## Screening crystals that contain hafnium by maximum zone-centre phonon frequency without LO shift

Which of the 11 crystals that contain hafnium reaches a maximum zone-centre phonon frequency without LO shift of 635 cm⁻¹, within 20 cm⁻¹, follows from calculations with revPBE in SIESTA 5.4.2, run for one candidate at a time.

For each candidate, the mean nearest-neighbour distance is already known from earlier calculations:

| candidate | mean nearest-neighbour distance (Å) |
|---|---|
| Hf3NbO8 (I-42m) | 2.0510 |
| Hf2Au (I4/mmm) | 2.9927 |
| HfNb2O6 (C222) | 1.9258 |
| HfTaC2 (P4/mmm) | 2.2818 |
| HfSnO4 (Cmmm) | 2.1101 |
| HfAu2 (I4/mmm) | 2.9282 |
| HfV2 (cubic Laves) | 2.7614 |
| HfCr2 (cubic Laves) | 2.6675 |
| HfGeO4 (Cmmm) | 1.9863 |
| ZrHf3O8 (P-43m) | 2.1118 |
| ZrHfN2 (P4/mmm) | 2.2967 |

The search relies on a trend from earlier results for crystals that contain hafnium: where the mean nearest-neighbour distance is larger, the maximum zone-centre phonon frequency without LO shift is mostly lower.

The first candidate is HfGeO4. Its maximum zone-centre phonon frequency without LO shift is 755 cm⁻¹. The value is too high, so ZrHf3O8, with a larger mean nearest-neighbour distance of 2.1118 Å, comes next and gives 700 cm⁻¹. A straight line through the last two results puts the target at a mean nearest-neighbour distance of about 2.2601 Å. Among the remaining candidates, HfTaC2 comes nearest (2.2818 Å) and gives 625 cm⁻¹. The crystal therefore fits the target, which ends the search.